The task is to find the share of Ga replaced by Al that brings the mean nearest-neighbour distance of Ga2O3 (R-3c) to 1.8566 Å within 0.0030 Å. To this end, calculations were performed with PET-MAD-S 1.6 in UPET 0.3.1. The available settings are limited to 0, 25, 50, 75 and 100 %, and calculations at intermediate values are not possible.

The initial run was made at 25 % and produced 1.9024 Å. The result lies above the target. Since one run alone does not indicate the direction of change, a further calculation was performed at 0 %. It gave 1.9266 Å.

A linear estimate from the last two results places the target at about 72 %. The run was made at 75 %, the closest setting available, and yielded 1.8685 Å. On a straight-line estimate through the last two results, the target lies at about 90 %. The next run was therefore made at 100 %, the nearest possible setting, and gave 1.8572 Å. The result is within the tolerance, so no further runs are required.